For NaMnPO4 (Pnma), the question is at which biaxial strain in the (010) plane the volume per atom reaches 11.51 Å³, within 0.04 Å³. Calculations with PBEsol in Quantum ESPRESSO answer it one run at a time. It helps to keep in mind that the calculations cover just -3, -1.5, 0, +1.5 and +3 %, and nothing beyond these settings.

At 0 %, the starting point, the result is 11.84 Å³. It is known that stretching a crystal usually gives it more volume. Because the result obtained so far is too high, the next run uses −1.5 %, and it yields 11.66 Å³. A straight line through the last two runs reaches the target at about −2.8 %. The nearest available setting is −3 %, which gives 11.50 Å³. This is close enough to the target of 11.51 Å³, so the search stops after three runs.